Searching crystals that contain cobalt for a target transverse speed of sound

This record follows a search through 10 crystals that contain cobalt for a transverse speed of sound of 2.993 km/s, within 0.030 km/s. Each candidate is calculated in turn with EAM, using LAMMPS. The following table lists the known mean atomic mass of each candidate.

\begin{tabular}{lrr}
\hline
candidate & structure & mean atomic mass (u) \\
\hline
FeCoPd2 & Pmmm & 81.9 \\
Co2CuPt & Pmmm & 94.1 \\
CoNi6Pd & P4/mmm & 64.7 \\
FeCoPd4 & Cm & 90.1 \\
CoPdPt & Imm2 & 120.1 \\
Fe2CoPd & R3m & 69.3 \\
CoNiPt & P2/m & 104.2 \\
Fe6CoPt & P4/mmm & 73.6 \\
Co3Ni4Pd & P2/m & 64.7 \\
Fe5Co2 & C2/m & 56.7 \\
\hline
\end{tabular}

The choice is guided by what earlier results show for crystals that contain cobalt: where the mean atomic mass is higher, the transverse speed of sound is mostly lower.

The search begins with CoPdPt, and the result is 2.193 km/s.

Since the value falls short of the target, Fe6CoPt was taken next because of its lower mean atomic mass of 73.6 u. The result is 2.833 km/s.

Too low. Moving to a lower mean atomic mass, the search takes CoNi6Pd, at 64.7 u, which returns 2.738 km/s.

This did not go as the rule of thumb suggested: CoNi6Pd is further from the target. The mean atomic mass is only part of the picture, so we continue. Since the value falls short of the target, Fe5Co2 was taken next because of its lower mean atomic mass of 56.7 u. The result is 3.004 km/s.

This crystal meets the target of 2.993 km/s, and the search stops after four runs.